To find the biaxial strain in the (001) plane that gives K2NaCl3 (I4/mmm) a band gap of 5.64 eV (within 0.01 eV), I ran VASP with r2SCAN at several settings. All crystal structures come from an earlier relaxation with PBE. We can only run it at -3, -2, -1 and 0 %.

At 0 %, the result was 5.57 eV. The first run used a setting at one end of the range, and its value was too low. So only settings on one side are left. Next I tried −1 %. It gives 5.62 eV. The last step moved toward the target without reaching it. A run further along, at −2 %, gave 5.67 eV. I could not reach 5.64 eV. The neighbouring settings −2 % and −1 % bracket it, but both results are outside the tolerance. −1 % is closest, with 5.62 eV. A straight line between them crosses the target near −1.4 %.